Calculations with PBE in Quantum ESPRESSO are used to locate the thickness of a film with (11-20) faces at which the electron affinity of BP (wurtzite) reaches 4.558 eV to within 0.020 eV. Runs are limited to 4.8, 8, 11.2 and 14.4 Å, and no intermediate settings are available.

A first calculation is made at 4.8 Å and gives 5.536 eV.

At the extreme setting used first, the value was too high. Settings on one side are therefore the only ones left, and 8 Å was tried next. It gave 4.554 eV.

This agrees with the target of 4.558 eV within the tolerance, and the search ends after two runs.